Aim of this experiment: find, among 10 crystals that contain selenium, one with a minimum direct gap of 1.346 eV (tolerance 0.040 eV). Method: PBEsol in VASP, one candidate after the other. Each candidate is listed below with its mean atomic mass, which is known in advance.

| candidate | mean atomic mass (u) |
|---|---|
| ScAl2InSe6 (R3) | 68.8 |
| Zn2Pb3Se2S3 (Cm) | 100.6 |
| VAgSeO5 (Pbcm) | 39.7 |
| Cd6HgPbSe8 (Pm) | 107.1 |
| Na2MgSnSe3S (Cm) | 57.2 |
| Pb7Te3Se3S (Cm) | 150.2 |
| ScBSe3 (R-3c) | 58.5 |
| Na3AsSe3 (P2_13) | 54.4 |
| AlAgSe2 (P3m1) | 73.2 |
| Cd2Pb6Se5S3 (Pm) | 122.4 |

Previous results for crystals that contain selenium suggest a rule we can use here: a higher mean atomic mass mostly comes with a smaller minimum direct gap. We pick candidates accordingly.

Run 1: Zn2Pb3Se2S3, which gives 1.122 eV. The value falls short of the target. A candidate with a lower mean atomic mass is AlAgSe2 (73.2 u), and its result is 1.010 eV. Against expectation, the value for AlAgSe2 moved away from the target. We keep in mind that the mean atomic mass is only a rough guide and carry on. Since we are below the target, we move to a lower mean atomic mass. Na3AsSe3, at 54.4 u, gives 1.992 eV. A straight line through the two latest points gives a mean atomic mass of about 66.8 u. The nearest candidate left is ScAl2InSe6 (68.8 u), which gives 1.328 eV. This value matches the target of 1.346 eV, so the crystal is the one sought, and we stop here.